Among 9 point defects in crystals that contain mercury, the crystal with a defect formation energy of 1.651 eV, within 0.040 eV, was searched for by calculating candidates individually with MACE-MPA-0+D3(BJ) in MACE.

Prior calculations have established the outward shift of the neighbours of all the candidates, and we summarise them as follows.

```
candidate    crystal structure                                                                                        defect  mean outward shift of neighbours (Å)
MgHgS2                     R3m                                                                  Mg vacancy, cell of 27 atoms                                 −0.13
Sr4CdHgGe2                R-3m                                    Sr vacancy (next to 1 Cd, 4 Ge and 3 Hg), cell of 31 atoms                                 −0.48
Hg2SO4                    P2/c                                                                  Hg vacancy, cell of 27 atoms                                  0.01
Cd3Hg3Se4S2               P3m1                                                    Hg vacancy (site 1 of 3), cell of 35 atoms                                 −0.15
Zn2CdHgS4                   Cm  S vacancy (next to 3 Cd and 1 Zn), +1% biaxial strain in the (10-10) plane, cell of 31 atoms                                 −0.28
Zn3HgTe2Se2               Pmm2                                          Te vacancy (next to 2 Hg and 2 Zn), cell of 31 atoms                                 −0.34
MgHgTeSe                   R3m                                                                  Mg vacancy, cell of 27 atoms                                 −0.08
CdHg4S5                  I-4m2                                                     S vacancy (site 3 of 3), cell of 29 atoms                                 −0.33
Cd4Hg2Se3S3                 Cm                                          Se vacancy (next to 3 Cd and 1 Hg), cell of 23 atoms                                 −0.19
```

For point defects in crystals that contain mercury, previous calculations indicate that those with a larger outward shift of the neighbours mostly also have a higher defect formation energy, and the next candidate was chosen on this basis. The initial candidate was the Mg vacancy in MgHgTeSe, whose defect formation energy came out at 2.736 eV. To lower the value, a candidate with a smaller outward shift of the neighbours was selected. The Se vacancy in Cd4Hg2Se3S3, with −0.19 Å, gave 2.032 eV. A linear estimate based on the two latest results puts the target near an outward shift of the neighbours of −0.25 Å. The nearest remaining candidate is the S vacancy in Zn2CdHgS4, with −0.28 Å, which yielded 2.662 eV. Against expectation, the S vacancy in Zn2CdHgS4 took the value further from the target. The outward shift of the neighbours therefore does not determine the outcome on its own, and the search proceeded. With the result above the target, the search moved to the Sr vacancy in Sr4CdHgGe2, whose outward shift of the neighbours is smaller at −0.48 Å, and obtained 1.674 eV. This crystal thus satisfies the target of 1.651 eV and concludes the search.